**Search for a given change in volume per atom in point defects in crystals that contain indium**

Aim: among 13 point defects in crystals that contain indium, find one with a change in volume per atom of −0.743 %, within 0.100 %. Candidates are calculated one by one with GFN1-xTB in tblite.

Earlier calculations already provide the distances to the site's neighbours of the candidates, shown here:

```
candidate	crystal structure	defect	mean distance to neighbours (Å)
Ga5InAs6	P3m1	Zn-doped, cell of 48 atoms	2.5056
AlGa4InAs6	P3m1	16.7% S	2.5317
GaInP2	R3m	Pb-doped, −1% biaxial strain in the (0001) plane, cell of 32 atoms	2.6354
Ga5In2As2P5	R3m	16.7% Se	2.5500
Al2GaIn4P7	R3m	8.33% Zn	2.5270
InAs	zinc blende	3.7% Si	2.3244
Al3In5AsP7	Cm	10% Pb	2.6944
InMo6Se8	R-3	B-doped, cell of 30 atoms	2.2528
GaIn2P3	P3m1	Mg-doped, cell of 24 atoms	2.4701
In6AsP5	Cm	Se-doped, cell of 24 atoms	2.6900
AlIn2AsP2	P3m1	Te-doped, cell of 24 atoms	2.8413
In5AsP4	I-4m2	20% Cd	2.6780
Ga2InP3	Cm	11.1% Mg, −3.6% biaxial strain in the (11-20) plane	2.4016
```

The choice is guided by earlier results for point defects in crystals that contain indium: a larger distance to the site's neighbours has mostly come with a larger change in volume per atom. Starting with Zn-doped Ga5InAs6, the calculated change in volume per atom is −0.107 %. The result is too high. Next comes Ga2InP3 with 11.1% Mg, whose distance to the site's neighbours is smaller (2.4016 Å). It gives −0.166 %. To come down, the next choice is InAs with 3.7% Si, whose distance to the site's neighbours of 2.3244 Å is smaller. It gives −0.795 %. This crystal is the one the search was looking for.